# A search among crystals that contain oxygen for a chosen electronic permittivity

This search looks among 14 crystals that contain oxygen for an electronic permittivity of 2.30 within 0.10. Candidates are taken one by one, and each is calculated with PBEsol in the unnamed code. The following table collects the band gap of the candidates, as obtained in earlier calculations.

| candidate | structure | band gap (eV) |
|---|---|---|
| Ca2LaTaO6 | C2/m | 3.41 |
| HfO2 | Pnma | 3.29 |
| BaAlGaO4 | P6_3 | 3.56 |
| LiAlO2 | I-42d | 5.01 |
| Si3GeN4O2 | P1 | 4.19 |
| Ge2N2O | Cmc2_1 | 2.76 |
| LaY2Cu3O6 | C2/m | 2.50 |
| Ba2ScBiO6 | R-3 | 1.94 |
| BaCaO4 | Cmmm | 2.38 |
| Rb2IBrO6 | R3m | 3.15 |
| ScTaPb2O6 | I4/m | 2.27 |
| SnO2 | I-42d | 2.36 |
| Na2SO4 | Fddd | 5.09 |
| TiSi2GeO8 | C2 | 4.47 |

For crystals that contain oxygen, earlier results suggest that the electronic permittivity is mostly lower where the band gap is larger. We use this as a guide. We start with SnO2, which gives 3.03. This is too high, so we move to a crystal with a larger band gap: Ge2N2O, with 2.76 eV. It gives 4.16. Ge2N2O does not follow the rule of thumb, since its result lies further from the target. So the band gap is not all that counts, and the search continues. Because the last result is too high, the next choice is Si3GeN4O2, a crystal with a larger band gap (4.19 eV). It gives 3.58. The result lies above the target, so we pick Na2SO4, whose band gap of 5.09 eV is larger. Its result is 2.28. This crystal meets the target within the tolerance, and no further candidates need to be checked.